This memo describes a search for the biaxial strain in the (001) plane at which Sr3CaSe4 (Cmmm) has a band gap of 2.290 eV, with a tolerance of 0.008 eV. The calculations use PW91 in PySCF 2.15.1. The crystal structures used here had previously been relaxed with PBE. Calculations are available only at the following settings: -2.4, -1.6, -0.8 and 0 %.

The first run, at -0.8 %, gives 2.401 eV.
The value is too high, and one run alone does not indicate the direction of change. A second run at -1.6 % gives 2.345 eV.
Drawing a straight line through the two most recent results gives an estimate of about -2.39 %. At -2.4 %, the nearest setting available, the value is 2.288 eV.
This meets the tolerance, and the search is complete after three runs.